At which share of O replaced by N does the lattice parameter c of SnSiO4 (Cmmm) come to 2.9597 Å, within 0.0008 Å? Runs with MACE-MPA-0+D3(BJ) in MACE were made to find out. No runs were possible between or beyond the listed settings, which were 0, 3.12, 6.25 and 12.5 %.

At 6.25 %, the first run gave 2.9521 Å. Too low so far. One run alone could not show the direction, and a second was made at 12.5 %, with 2.9597 Å. The result fell within the tolerance, and no further runs were needed.